## Strain along [100] under uniaxial stress and the transverse strain of TaW2Si4Ge2 (Cm)

The question addressed here is at which strain along [100] under uniaxial stress the transverse strain of TaW2Si4Ge2 (Cm) comes to -0.260 % within 0.030 %. Calculations with PBEsol in VASP 6.6.1 provide the answer. Runs can be carried out at -2, -1, +1 and +2 %, and at no other setting.

The search begins at -1 %, where the result is 0.148 %.

Physical reasoning fixes the next step. The present value is too high, and a crystal that is stretched in one direction usually shrinks across it, so the search continues with +2 %, giving -0.281 %.

This value lies within the tolerance of the target, so the search stops here.